### Films that contain indium and their ionisation energies: finding the one we needed

The question was which of 9 films that contain indium had an ionisation energy of 4.8 eV, within 0.1 eV. We calculated the ionisation energy one candidate at a time, with r2SCAN in VASP.

Here is the band gap for each candidate, as known from earlier calculations.

```
candidate          crystal structure    film  band gap (eV)
Al2GaInN4(100)                   I-4   6.8 Å            0.4
InHO2(100)                    Pmn2_1   6.7 Å            2.2
AlGa2InSb4(11-20)                R3m  11.0 Å            0.8
InAs(110)                zinc blende  10.8 Å            1.0
GaIn4As5(11-20)                  R3m   8.5 Å            1.2
InCd2CuS4(100)                 I-42m  14.1 Å            0.9
Al2InN3(110)                  Cmc2_1   9.8 Å            2.0
InSb(11-20)                 wurtzite   9.2 Å            1.3
InCuSeS(010)                      Cc   4.0 Å            1.7
```

Earlier work on films that contain indium had shown that a larger band gap mostly meant a higher ionisation energy, so we chose accordingly.

We started with InAs(110), which gave 5.1 eV. The value was too high. Next came AlGa2InSb4(11-20), a crystal with a smaller band gap (0.8 eV), and it gave 4.8 eV. That matched the target of 4.8 eV, and the search ended after two runs.